# Finding the biaxial strain in the (0001) plane that gives ZnCd5O6 (P-3m1) a chosen volume per atom

This section looks for the biaxial strain in the (0001) plane that gives ZnCd5O6 (P-3m1) a volume per atom of 12.44 Å³, allowing a tolerance of 0.02 Å³. The calculations were carried out with PBEsol in Quantum ESPRESSO 7.5. It should be said that runs could only be carried out at 0, +1.5, +3 and +4.5 %, and no intermediate settings were considered.

The first run, at +3 %, gives 12.77 Å³.
It is known that stretching a crystal usually gives it more volume. As the result up to this point was too high, this pointed towards 0 %, which gave 12.43 Å³.
The result is within the tolerance of the target, so the search finished after two runs.
An interpolation between the runs suggests that exactly 12.44 Å³ corresponds to about +0.09 %.